The task: find the biaxial strain in the (100) plane that gives TiO2 (I4_1/amd) an effective hole mass of 1.811 mₑ, within 0.010 mₑ. We calculate with mBJ in VASP. All structures are first relaxed with r2SCAN. Only then do we compute the values. We restrict the search to the settings we can compute, which are -1.6, -0.8, 0, +0.8 and +1.6 %.

We begin with 0 %. This gives 1.911 mₑ.

Too high. To find the direction we need a second point. At −0.8 % the result is 1.865 mₑ.

The last two runs give a linear estimate of about −1.74 %. We choose −1.6 %, the closest setting, and find 1.817 mₑ.

This is close enough. We end the search here.

The table below gives the runs in the sequence they were made.

| strain (%) | hole mass (mₑ) |
|---|---|
| 0 | 1.911 |
| −0.8 | 1.865 |
| −1.6 | 1.817 |